For AlGaIn2P4 (R3m), the strain along [11-20] under uniaxial stress is sought at which the uniaxial stress equals 2.3 GPa to within 0.2 GPa. The calculations employ PBE and were run in VASP 6.6.1. The available settings are limited to -2.4, -1.2, +1.2 and +2.4 %, and calculations at intermediate values are not possible.

The initial run was made at −1.2 % and produced −1.2 GPa. It is established that more stretching needs more tensile stress. Given that the value so far is too low, the next setting to examine is +1.2 %, and its result is 1.2 GPa. On a straight-line estimate through the last two results, the target lies at about +2.3 %. The next run was therefore made at +2.4 %, the nearest possible setting, and gave 2.3 GPa. This value agrees with the target of 2.3 GPa within the tolerance, and the search ends here.

A summary of every run described above follows, listed in the order in which the runs were completed.

| strain (%) | uniaxial stress (GPa) |
|---|---|
| −1.2 | −1.2 |
| 1.2 | 1.2 |
| 2.4 | 2.3 |